Reaching a target longitudinal speed of sound in CdTe (zinc blende) by adjusting the share of Te replaced by Se

This section asks what share of Te replaced by Se brings the longitudinal speed of sound of CdTe (zinc blende) to 3.27 km/s. A tolerance of 0.02 km/s applies, and the calculations use PBEsol in VASP. Runs can be carried out at 0, 25, 50, 75 and 100 %, and at no other setting.

A first run at 0 % gives 3.21 km/s. The opening run, at an outermost setting, returned a value below the target. All remaining candidates lie on one side of it. The search continues with 50 %, which gives 3.39 km/s. A linear estimate from the last two results points to about 17 %. The closest setting that can be used is 25 %. It yields 3.30 km/s. No available setting meets the target of 3.27 km/s. The results for 0 % and 25 % lie on either side of it. 25 % comes closest, at 3.30 km/s. Linear interpolation places the target near 17 %.